Task: find the share of Al replaced by Ga at which Al2O3 (R-3c) has a volume per atom of 9.7 Å³ ± 0.1 Å³, using PBEsol in VASP. You can run the calculation at 0, 25, 50, 75 and 100 %, but at no other setting.

Starting point: 50 %, giving 9.1 Å³. That is too low, and one run does not show which way to go, so a second run follows at 75 %: 9.4 Å³.

A linear estimate based on the last two runs gives about 100 %. The closest setting available is 100 %, with 9.7 Å³. That meets the target 9.7 Å³ within the tolerance. Search complete after three runs.

For reference, the following table collects the runs described above in the order in which they were made.

| share replaced (%) | volume per atom (Å³) |
|---|---|
| 50 | 9.1 |
| 75 | 9.4 |
| 100 | 9.7 |